# Screening crystals that contain oxygen for a wanted value of the maximum zone-centre phonon frequency without LO shift

This experiment searches 14 crystals that contain oxygen for a maximum zone-centre phonon frequency without LO shift of 721.12 cm⁻¹, allowing 20.00 cm⁻¹ either way. Each candidate is calculated separately with PBE, using VASP. The mean nearest-neighbour distance of each candidate is known from earlier calculations and is listed in the table below.

\begin{tabular}{lrr}
\hline
candidate & structure & mean nearest-neighbour distance (Å) \\
\hline
ZrHfGe2O8 & C222 & 1.95 \\
VWCO & P3m1 & 1.95 \\
SrTiO3 & Imma & 2.11 \\
GeO2 & P4\_2/mnm & 1.90 \\
Li2Mg2Pb2O5 & P-3m1 & 2.23 \\
Ta2O5 & Pmmn & 1.92 \\
LiPO2 & R-3m & 2.13 \\
NaLiCu2O4 & P-1 & 1.95 \\
HfSnO4 & P-42\_1m & 2.09 \\
KLaTi2O6 & P4/mmm & 2.12 \\
SiGeN2O & P2\_1 & 1.71 \\
BaSrVSnO6 & P3m1 & 2.13 \\
SrTi2SnO6 & P4mm & 1.99 \\
YInSi2O7 & C2 & 1.75 \\
\hline
\end{tabular}

For crystals that contain oxygen, earlier results suggest that the mean nearest-neighbour distance and the maximum zone-centre phonon frequency without LO shift mostly move in opposite directions. Candidates with a larger mean nearest-neighbour distance are therefore expected to have a lower maximum zone-centre phonon frequency without LO shift.

The first run is for GeO2 and gives 786.23 cm⁻¹. Because the last result exceeds the target, ZrHfGe2O8 is taken next for its larger mean nearest-neighbour distance of 1.95 Å. Its result is 814.19 cm⁻¹. ZrHfGe2O8 takes the value further from the target, not closer, which shows that the mean nearest-neighbour distance is only part of the picture. The search carries on. Since the value is too high, the next crystal should have a larger mean nearest-neighbour distance. The choice is HfSnO4, at 2.09 Å, and it yields 747.87 cm⁻¹. The value is too high. We move to a larger mean nearest-neighbour distance and take SrTiO3 (2.11 Å), which gives 790.03 cm⁻¹. This runs against the rule of thumb: the result for SrTiO3 lies further from the target. The mean nearest-neighbour distance is therefore not the only thing that matters, and the search proceeds. Because the last result exceeds the target, BaSrVSnO6 is taken next for its larger mean nearest-neighbour distance of 2.13 Å. Its result is 620.32 cm⁻¹. Since the value is too low, the next crystal should have a smaller mean nearest-neighbour distance. The choice is KLaTi2O6, at 2.12 Å, and it yields 707.15 cm⁻¹. This value satisfies the tolerance, and the search among the crystals stops with this one.